### Search among crystals of space group Cmcm for a target maximum atomic spin moment

Sought: a crystal among 11 crystals of space group Cmcm whose maximum atomic spin moment is 2.56 μB, within 0.20 μB. The maximum atomic spin moment is obtained with PBE+U in VASP 6.6.1, for one candidate at a time.

Listed below, for each candidate, is the volume per atom as obtained in earlier calculations.

| candidate | volume per atom (Å³) |
|---|---|
| Rb3Mn2O4 | 20.6 |
| VCuSiO4 | 10.6 |
| Gd3Mn2Ge3 | 21.1 |
| EuNi5As3 | 15.1 |
| EuZn2In2Pd | 22.4 |
| GaIn2Co3O9 | 11.4 |
| GaTlNi2O5 | 12.6 |
| LiVAsO4 | 11.5 |
| CsK2Ni2O4 | 17.6 |
| TiCrO3F2 | 13.9 |
| EuHfTlF7 | 18.6 |

The choice was guided by earlier results for crystals of space group Cmcm, in which the maximum atomic spin moment is mostly larger where the volume per atom is larger.

The search begins with Rb3Mn2O4, which gives 3.68 μB. A crystal with a smaller volume per atom is required, as the last value is too high. EuHfTlF7, whose volume per atom is 18.6 Å³, yields 6.74 μB. The result for EuHfTlF7 has moved away from the target, against the rule of thumb, so the volume per atom is not all that counts. The search is continued. With the result too high, VCuSiO4 is taken next, as its volume per atom of 10.6 Å³ is smaller. It gives 1.96 μB. The straight line through the two latest results indicates a volume per atom of about 11.6 Å³. Among those left, LiVAsO4, at 11.5 Å³, is nearest. It yields 2.68 μB. The target 2.56 μB is thereby met, so this crystal was taken as the one looked for.